Out of 16 crystals that contain germanium, which one has a formation energy of -2.438 eV/atom within 0.100 eV/atom? Candidates are calculated one at a time with PBEsol in VASP 6.6.1 to answer this. The table below lists the volume per atom for each candidate, taken from earlier calculations.

| candidate | volume per atom (Å³) |
|---|---|
| Mn3Co2NiGe6 (Cmmm) | 13.9 |
| Si4GeSn (C222) | 22.6 |
| Si14GeC (P-42m) | 18.7 |
| CoAgSiGe (Pmc2_1) | 14.5 |
| Ge3PbTe2Se2 (C2/m) | 25.4 |
| ZrHfTi2Si6Ge2 (C2) | 15.4 |
| Al2Co4Si3Ge (Cm) | 12.3 |
| Nb2Ge (CdI2 type) | 17.8 |
| Ge2SnPb (Pm) | 29.8 |
| BaZrGe2O7 (Imma) | 11.7 |
| SiGe2Sn (P-4m2) | 24.6 |
| Si3Ge5Sn2 (I-4m2) | 23.9 |
| VGaGeC (R3m) | 15.1 |
| InGeBiTe4 (I-4m2) | 30.9 |
| Si3GeO8 (P2) | 8.1 |
| HfIn2GeO7 (Cm) | 14.0 |

For crystals that contain germanium, earlier results show that the formation energy is mostly higher where the volume per atom is larger, so the search follows that trend.

First up is ZrHfTi2Si6Ge2, with a result of -0.590 eV/atom.

As the result lies above the target, the search continues with Si3GeO8, where the volume per atom is smaller at 8.1 Å³, and obtains -2.505 eV/atom.

This crystal fits the requirement, so no further candidates need to be checked.